# Locating the share of Co replaced by Ni at which AlCo (CsCl type) attains a given bulk modulus

We seek the share of Co replaced by Ni at which the bulk modulus of AlCo (CsCl type) equals 157.6 GPa to within 0.6 GPa. The calculations use PET-OMat-S as implemented in UPET. Runs are limited to 0, 25, 50, 75 and 100 %, and no intermediate settings are available.

At 25 %, the starting point, the result is 169.4 GPa. As the result is too high and the direction of change is not yet known, a second calculation follows at 0 %. It yields 176.0 GPa. A linear estimate from the last two results places the target near 70 %. We therefore run at 75 %, the closest available setting, and obtain 159.0 GPa. The last step went the right way but not far enough, so the next run is at 100 %, further on. It gives 157.6 GPa. The result is within the tolerance of the target value, so no further runs are needed.